# Target elastic constant C11 in crystals with the fluorite structure: candidate search

Which of 11 crystals with the fluorite structure has an elastic constant C11 of 54.06 GPa, within 10.00 GPa? The elastic constant C11 is calculated with PBEsol in Quantum ESPRESSO 7.5 for one candidate at a time.

Mean nearest-neighbour distance from earlier calculations, by candidate:

```
candidate	mean nearest-neighbour distance (Å)
GePb2	3.067
CdF2	2.330
VH2	1.803
SrH2	2.509
CaH2	2.322
CaCl2	2.868
BaF2	2.664
PdGe2	2.590
BaH2	2.707
ZrO2	2.193
TiH2	1.895
```

Among crystals with the fluorite structure, a larger mean nearest-neighbour distance mostly goes with a lower elastic constant C11, according to earlier results. The search uses this.

Starting with CaH2, the calculation gives 94.78 GPa.

Above target. SrH2, whose mean nearest-neighbour distance is larger at 2.509 Å, gives 72.05 GPa.

Linear estimate: target at mean nearest-neighbour distance ≈ 2.657 Å. The closest remaining candidate, BaF2 at 2.664 Å, gives 95.06 GPa.

BaF2 moves the value away from the target. The rule of thumb fails here, and mean nearest-neighbour distance is not the only factor. The search continues. A candidate with a larger mean nearest-neighbour distance should bring the value down. The next one is BaH2, whose mean nearest-neighbour distance is 2.707 Å, and it gives 50.84 GPa.

This crystal is the one sought. Search complete.